Problem: find the share of P replaced by As for which the volume per atom of AlP (zinc blende) equals 20.943 Å³ within a tolerance of 0.100 Å³. Calculations use PBE in ABINIT. Consider only 0, 25, 50, 75 and 100 %, since runs at any other setting are not possible here.

A first calculation at 100 % gives 23.507 Å³. At the outermost setting the value is too high. The remaining candidates all lie on one side, and the next is 75 %. This run gives 22.815 Å³. Drawing a straight line through the last two results puts the target near 7 %. The closest setting available is 0 %. It gives 20.894 Å³. This meets the target of 20.943 Å³ within the tolerance. The search ends after three runs.